I am looking for a crystal among 8 crystals of the CsCl type whose volume per atom is 15.166 Å³, within 0.600 Å³. Each candidate is calculated in turn with MS2 in GPAW. The mean atomic mass of each candidate is already known and is listed below.

| candidate | mean atomic mass (u) |
|---|---|
| ZnAg | 86.6 |
| LiAg | 57.4 |
| LaAg | 123.4 |
| BaHg | 169.0 |
| TaMo | 138.4 |
| TiRu | 74.5 |
| SrHg | 144.1 |
| CaHg | 120.3 |

For crystals of the CsCl type, earlier results suggest that a higher mean atomic mass mostly goes with a larger volume per atom, and the choice of candidates follows this.

TaMo is calculated first and gives 16.371 Å³. Above target. The next choice is LaAg, with a lower mean atomic mass of 123.4 u, giving 27.111 Å³. The result for LaAg moved away from the target, against the rule of thumb, so mean atomic mass is not all that matters. The search continues. Since the value is too high, a lower mean atomic mass is needed. TiRu has 74.5 u and gives 14.374 Å³. A straight line through the last two results puts the target at a mean atomic mass of about 77.5 u. Of those left, ZnAg comes nearest (86.6 u). It gives 15.124 Å³. That matches the target of 15.166 Å³, and the search stops after four runs.